The question is at which biaxial strain in the (110) plane the volume per atom of SiSnC2 (P-4m2) reaches 13.48 Å³, within 0.04 Å³. Calculations with MACE-MPA-0 in MACE answer it. Runs are available only at -3, -1.5, 0, +1.5 and +3 %.

The search starts at 0 %. The result is 13.29 Å³. The last result was too low. The next setting was chosen on the side indicated by a known effect. That effect is that stretching a crystal usually gives it more volume. With +1.5 %, the value is 13.48 Å³. The search finished after two runs. The last result is within the tolerance.